At which biaxial strain in the (001) plane does the volume per atom of K2LiVS4 (Fddd) reach 24.251 Å³, within 0.070 Å³? Calculations with PBEsol in VASP 6.6.1 are used to answer this. Calculations are available at -2, -1, 0, +1 and +2 % and at no other settings.

The first run, at +2 %, gives 25.616 Å³.

The value so far is too high. Since stretching a crystal usually gives it more volume, the next setting is +1 %, which gives 25.276 Å³.

A straight line through the last two runs reaches the target at about -2.0 %. The nearest available setting is -2 %, which gives 24.274 Å³.

This lies within the tolerance of the target, and the search ends after three runs.